The question addressed here is at which biaxial strain in the (001) plane the maximum atomic spin moment of MnFe2Ni3 (P2/m) equals 2.475 μB to within 0.010 μB. Calculations with PBEsol in VASP are used to answer it. The available runs are restricted to the settings -2, -1, 0, +1 and +2 %.

The first run, at 0 %, gives 2.445 μB.

The value is too low, but one run alone does not indicate the direction of change, so a second run follows at +1 %, giving 2.473 μB.

The result agrees with the target of 2.475 μB within the tolerance, so no further run is needed.